Calculations with PBEsol in VASP are made for one candidate after another, to find which of 10 crystals that contain copper has a mean nearest-neighbour distance of 2.3681 Å within 0.0200 Å.

For all candidates the mean atomic mass is known in advance, as listed here.

```
candidate,structure,mean atomic mass (u)
ZnCu3Pd2,P-3m1,78.14
Co4CuIrWMo,Pm,96.41
Ni6CuAu5,Pmm2,116.71
Cu3Ru2,R-3m,78.56
CeCu2Si2,I4/mmm,64.68
Li4CuAgAu2O4,Fmm2,54.76
Mg3Zn2CuO6,Cm,30.27
Cu5PS4Cl2,Amm2,45.65
NaCu3S2,C2/m,46.29
TiCoCu2,Pmmm,58.47
```

Previous calculations on crystals that contain copper show a tendency for the mean nearest-neighbour distance to be larger when the mean atomic mass is higher, and this informs the selection.

First, NaCu3S2 is calculated, giving 2.3466 Å.

As the value is below the target, TiCoCu2 is tried next, having a higher mean atomic mass (58.47 u). It yields 2.3624 Å.

This lies within the tolerance of the target, and the crystal is the one looked for. The search ends after two runs.